At which pressure does the change in volume per atom of PbF2 (fluorite) reach −5.393 %, within 0.500 %? Calculations with PBEsol in Quantum ESPRESSO answer this. We can run the calculation at 5, 10, 15 and 20 GPa only.

First run: 15 GPa. Result: −13.075 %. The result is too low. To find which way to go, the next run is at 10 GPa. It gives −9.720 %.

Draw a straight line through the last two results. It meets the target near 3.6 GPa. So the next run is at 5 GPa, which gives −5.546 %. This is within the tolerance of the target value. We stop here after three runs.